Using PBE+D3(BJ) in the unnamed code, I looked for the biaxial strain in the (001) plane at which the volume per atom of CdMoTeO6 (P-42_1m) equals 14.34 Å³ to within 0.03 Å³. I could only run the calculations at -1, 0, +1 and +2 %, so the answer has to come from those settings.

I started at +2 % and got 14.53 Å³. So far the value was too high. It is well established that stretching a crystal usually gives it more volume, so the next setting to try was 0 %, and it gave 14.17 Å³.

Fitting a straight line to the last two runs points to about +0.9 %. The nearest setting, +1 %, gives 14.35 Å³. That is close enough to the target of 14.34 Å³, so the search ends after three runs.